Search among crystals that contain gallium for a specified band gap

The aim is to find which of 12 crystals that contain gallium has a band gap of 0.810 eV, to within 0.040 eV. The band gap is calculated for one candidate at a time with PW91 in GPAW. Each structure had already been relaxed with PBEsol, and these calculations were performed on the resulting geometries.

The mean atomic mass is already known for every candidate and is listed below.

| candidate | structure | mean atomic mass (u) |
|---|---|---|
| AlGa7As8 | P3m1 | 69.65 |
| AlGa2Sb3 | I-4m2 | 88.62 |
| Ga2Ag2Te3Se | Fmm2 | 102.12 |
| Al4Ga2Sb3P3 | Pm | 58.80 |
| GaIn3BiAs3 | Amm2 | 105.99 |
| GaIn2As3 | Imm2 | 87.35 |
| GaTlBi2O6 | P-6m2 | 78.81 |
| GaInAg2Te4 | I-4 | 113.84 |
| GaInCu2O4 | P-3m1 | 46.95 |
| Ga3SbN2 | P6_3mc | 59.82 |
| Ga2TeS | R-3m | 74.78 |
| Ga2InBN4 | P3m1 | 40.14 |

Earlier results for crystals that contain gallium show that those with a higher mean atomic mass mostly have a smaller band gap, and this guides the choice of candidates.

Ga2TeS is taken first, and its band gap is 0.000 eV. Since the result is below the target, Ga2InBN4 is chosen next for its lower mean atomic mass of 40.14 u. Its result is 0.884 eV. Drawing a straight line through the two latest results gives a mean atomic mass of about 43.04 u. GaInCu2O4, with 46.95 u, is the nearest of those remaining and gives 0.499 eV. No crystal meeting the requirement was identified. The results gathered so far, together with the selection rule, indicate a mean atomic mass in the range 40.14 u to 46.95 u. There is no untried candidate in that range. Of the crystals examined, Ga2InBN4 came nearest, at 0.884 eV.